**Search among crystals of space group Cm for a chosen bulk modulus**

Among 11 crystals of space group Cm, one is sought whose bulk modulus lies within 6.0 GPa of 226.9 GPa. Candidates are calculated one after the other, using PET-OMAD-S+D3(BJ) in UPET. Earlier calculations provide these values of the formation energy:

| candidate | formation energy (eV/atom) |
|---|---|
| AlGaInN3 | −0.74 |
| Mg2ZnSi3N6 | −0.94 |
| AlGaInAs3 | −0.24 |
| Ga5SbAs4 | −0.22 |
| AlGaInSb3 | −0.02 |
| Cd6SeS5 | −0.63 |
| Sc2AlGaN4 | −1.49 |
| AlGaInP3 | −0.33 |
| Al5GaSb2P4 | −0.29 |
| Al5InP6 | −0.45 |
| GaInBN3 | −0.46 |

For crystals of space group Cm, the bulk modulus mostly falls as the formation energy rises. Earlier results show this. The choice of the next candidate follows it.

The first run is for AlGaInN3. Its bulk modulus is 174.0 GPa. The value falls short. Moving to a lower formation energy, the next candidate is Mg2ZnSi3N6 (−0.94 eV/atom). It gives 171.3 GPa. The result for Mg2ZnSi3N6 moved away from the target, against the rule of thumb. The formation energy is not all that counts. Since the value is too low, we try Sc2AlGaN4. Its formation energy of −1.49 eV/atom is lower. The result is 224.7 GPa. That is close enough to 226.9 GPa. This crystal is the one looked for.